Calculations with r2SCAN in VASP are used to find the thickness of a film with (110) faces that brings the band gap of MgO (rock salt) to 2.684 eV, within 0.007 eV. The geometries used here had been relaxed with PBEsol. Calculations are available only at the following settings: 6, 8.9, 11.9 and 14.9 Å.

The first run, at 6 Å, gives 2.536 eV. A value that is too low at an extreme setting leaves one direction open. The search moves to 11.9 Å, which gives 2.667 eV. The last step fell short of the target, so the search continues to 14.9 Å, which gives 2.686 eV. The result meets the target of 2.684 eV within the tolerance, so no further run is needed. The search took three runs.